**A target band gap among crystals of space group R3m**

Using r2SCAN in VASP 6.6.1, I calculate the band gap of one candidate at a time until one of 9 crystals of space group R3m reaches 5.1 eV, within 0.1 eV. All structures come from an earlier relaxation with PBEsol. The mean atomic mass of each candidate is already known and is listed below.

\begin{tabular}{lr}
\hline
candidate & mean atomic mass (u) \\
\hline
Ta2NbWC4 & 86 \\
AlIn6Sb5As2 & 105 \\
Cd4SnTe4Se & 116 \\
Al5As4P & 47 \\
ZrSi3O8 & 25 \\
Al2In3P5 & 55 \\
Mg3Hg2SeS4 & 68 \\
Al3Ga4InSb8 & 91 \\
Zn3Cd2SeS4 & 63 \\
\hline
\end{tabular}

Earlier results for crystals of space group R3m show that those with a higher mean atomic mass mostly have a smaller band gap. I use this to guide my choice.

I begin the search with Zn3Cd2SeS4 and obtain a band gap of 1.8 eV. That is too low, so I turn to a crystal with a lower mean atomic mass: ZrSi3O8, whose mean atomic mass is 25 u. It gives 5.0 eV. With this crystal I have found the one with 5.1 eV, after two runs in all.